## Finding the biaxial strain in the (100) plane that gives TiMoN2 (Cc) the wanted mean nearest-neighbour distance

At what biaxial strain in the (100) plane does the mean nearest-neighbour distance of TiMoN2 (Cc) come to 2.1179 Å, within 0.0010 Å? This is settled by calculations with UPET using PET-OMat-S. Calculations are available only at -1.5, -0.75, 0, +0.75 and +1.5 %, so the answer has to be drawn from these settings.

A calculation at 0 % provides the starting value of 2.1319 Å. The result so far was too high, and since stretching a crystal usually moves its atoms apart, the next run used −1.5 %, which gave 2.1177 Å. This lies within the tolerance, and the search ended there.